Using RPBE in SIESTA, we look for the share of Al replaced by In that brings the band gap of AlN (wurtzite) to 3.3 eV, within 0.2 eV. The geometries used here come from an earlier relaxation with PBEsol. Only the settings 0, 16.7, 66.7 and 83.3 % are available for runs.

At 66.7 %, the first value obtained is 1.2 eV. The value is too low, but one run alone does not tell us which way to move. A second run at 16.7 % gives 3.3 eV. That is within the tolerance, and the search is complete.